Calculations with vdW-DF2 in SIESTA are made one candidate at a time, to find which of 13 crystals of two elements has a density of 4.3 g/cm³, within 0.4 g/cm³. The table below lists the mean atomic mass of each candidate, known beforehand.

\begin{tabular}{lrr}
\hline
candidate & structure & mean atomic mass (u) \\
\hline
CsF & rock salt & 76 \\
V2N & I4\_1/amd & 39 \\
CS2 & rutile & 25 \\
TaCu & CsCl type & 122 \\
BeO & zinc blende & 13 \\
TaCu & NiAs type & 122 \\
Li3Au & Fm-3m & 54 \\
ZnO & P4/nmm & 41 \\
NaCl & rock salt & 29 \\
Zr2Cu & I4/mmm & 82 \\
Al2O3 & C2/m & 20 \\
KCl & rock salt & 37 \\
Li3Zn & Fm-3m & 22 \\
\hline
\end{tabular}

A useful pattern holds for crystals of two elements in earlier results: a higher mean atomic mass mostly comes with a higher density.

To begin, Li3Zn is calculated. Its density is 2.2 g/cm³. Below the target, then. Next in line is ZnO, chosen for its higher mean atomic mass of 41 u, and it gives 4.6 g/cm³. This is the crystal the search was looking for, found after two runs.